**Finding the share of Au replaced by Co that gives Au (fcc) its target lattice parameter a**

This memo tracks a search: for Au (fcc), what share of Au replaced by Co brings the lattice parameter a to 4.056 Å within 0.003 Å? Each run uses PBEsol in VASP 6.6.1. The settings available for runs are 0, 3.7, 6.25 and 12.5 %, and only those.

We start at 0 % and get 4.082 Å.

Run one was already at the end of the range, and the value was too high. That leaves one direction to go, so the next run used 3.7 %. Result: 4.065 Å.

From the last two runs, a linear estimate lands at about 5.7 %. The closest setting we can use is 6.25 %. Result: 4.056 Å.

Good enough: it is inside the tolerance band around 4.056 Å, so no further runs are needed.